### Crystals that contain sulfur screened for a prescribed effective electron mass

From a set of 12 crystals that contain sulfur, a crystal with an effective electron mass of 0.370 mₑ, allowing a deviation of 0.030 mₑ, is to be found. Each candidate is calculated individually in GPAW at the GLLB-SC level. These calculations were performed on structures that had already been relaxed at the PBEsol level. The following table lists the band gap of every candidate, as known from earlier calculations.

```
candidate           band gap (eV)
HfSnS4 (I-4)                 2.90
BeHgS2 (R3m)                 1.92
B2CS (R3m)                   1.77
ZnHgS2 (P-4m2)               1.47
Cd3Te2S (Imm2)               1.32
Mg3CdSeS3 (P3m1)             3.99
ScCuS2 (P3m1)                2.06
CdSn2PbS4 (C2/m)             0.92
Ca2Zn2SeS3 (P3m1)            2.84
GeSeS (C2)                   2.94
ZrHfS4 (P-4m2)               1.76
Zn3Sb2S2Cl8 (C2/m)           4.44
```

For crystals that contain sulfur, it is known from earlier results that a larger band gap is mostly accompanied by a larger effective electron mass. This trend is used to select the next candidate. The search starts with Zn3Sb2S2Cl8, which gives 0.858 mₑ. The last result exceeds the target. A candidate with a smaller band gap is therefore calculated: ScCuS2 (2.06 eV), which yields 0.774 mₑ. This result is above the target, so a crystal with a smaller band gap is taken next: Cd3Te2S, whose band gap is 1.32 eV. It gives 0.105 mₑ. Drawing a straight line through the last two points, the target should sit near a band gap of 1.61 eV. ZnHgS2 is nearest among those left, with 1.47 eV, and comes out at 0.124 mₑ. The last result falls short of the target. A candidate with a larger band gap is therefore calculated: B2CS (1.77 eV), which yields 0.375 mₑ. The target is thereby met within the tolerance, and this crystal is taken as the one looked for.